## Adjusting biaxial strain in the (100) plane to reach a target mean nearest-neighbour distance in AlInBiAs (Pmm2)

This search looks for the biaxial strain in the (100) plane that brings the mean nearest-neighbour distance of AlInBiAs (Pmm2) to 2.5830 Å within 0.0010 Å. All runs use PBEsol in GPAW 26.7.0. We can run the calculations at -3, -2, -1 and 0 %, and at no other settings.

At 0 %, the first result is 2.6094 Å. The value so far is too high. Because stretching a crystal usually moves its atoms apart, the next run uses -2 %, which gives 2.5910 Å.

Next, -3 % is chosen as the setting nearest to -2.9 %, where a straight line through the last two runs meets the target. It gives 2.5830 Å. This lies within the tolerance, so the search ends here.